**Finding a crystal with a chosen effective electron mass among crystals that contain hafnium**

Among 10 crystals that contain hafnium, we seek one whose effective electron mass equals 0.868 mₑ within 0.020 mₑ, evaluating the candidates one after another with PBE in CP2K. Before these calculations, the structures had been relaxed with PBEsol. The candidates and their band gaps, known from earlier calculations, are listed below.

| candidate | band gap (eV) |
|---|---|
| LiHfTiBiO6 (R3) | 2.7 |
| HfIn2GeO7 (Cm) | 2.5 |
| Ba3HfSn2O9 (Cmmm) | 2.2 |
| Zr2HfSnO8 (Pmm2) | 2.6 |
| HfGeO4 (P2/c) | 3.5 |
| Hf3SiGe2N8 (Pm) | 2.0 |
| ZrHf3O8 (P2_1) | 3.8 |
| Sr2HfPbO6 (Amm2) | 1.0 |
| HfZn4SiO8 (I-4) | 2.5 |
| HfSi2SnO8 (I-4m2) | 2.8 |

The choice of candidates was guided by earlier results for crystals that contain hafnium, in which a larger band gap mostly came with a larger effective electron mass.

The search starts with ZrHf3O8, for which the effective electron mass is 1.350 mₑ.

The result is above the target, so LiHfTiBiO6, with a smaller band gap of 2.7 eV, is calculated next and gives 0.874 mₑ.

That places it within the tolerance, and the search concludes after two runs.